This part concerns ZrNbN2 (P-6m2). Using optB88-vdW calculations in SIESTA 5.4.2, I search for the biaxial strain in the (0001) plane at which its Fermi velocity is 4.25 ×10⁵ m/s, give or take 0.01 ×10⁵ m/s. My runs are restricted to -1, -0.5, 0, +0.5 and +1 %.

I started at +1 %, which gives 3.99 ×10⁵ m/s. First run: extreme setting, value too low. Remaining settings lie on one side. Run at +0.5 % gives 4.05 ×10⁵ m/s. A straight line through the last two runs reaches the target at about -1.17 %. The nearest available setting is -1 %, which gives 4.25 ×10⁵ m/s. Since this is within the tolerance, no further runs were needed.

The table below lists all the runs I have described so far, in the order I made them.

\begin{tabular}{lr}
\hline
strain (\%) & mean Fermi velocity (×10⁵ m/s) \\
\hline
1 & 3.99 \\
0.5 & 4.05 \\
-1 & 4.25 \\
\hline
\end{tabular}